The biaxial strain in the (001) plane is varied for SiO2 (Ima2). The aim is a density of 1.802 g/cm³, with a tolerance of 0.006 g/cm³. UPET computes each run with PET-MAD-S 1.6. The available settings are -1.6, -0.8, 0, +0.8 and +1.6 %. No others can be used.

We start at +0.8 %. The result is 1.838 g/cm³. The value so far is too high. We know that stretching a crystal usually lowers its density. The next setting is therefore +1.6 %. It gives 1.806 g/cm³. This is within the tolerance. The search ends.